Tuning the volume per atom of TaNbV2Si4 (Pmmm) by pressure

Target: a volume per atom of 13.8 Å³ for TaNbV2Si4 (Pmmm), within 0.1 Å³. Setting varied: pressure. Method: PBEsol in GPAW. For this question, the choice is limited to 0, 4, 8 and 16 GPa, since those are the only settings at which runs are possible.

A first calculation at 0 GPa returns 14.1 Å³.

At this point the result is too high. It is known that pressure lowers the volume per atom. Following that, the next run uses 4 GPa, and the value there is 13.8 Å³.

That result is close enough to the target, and the search ends.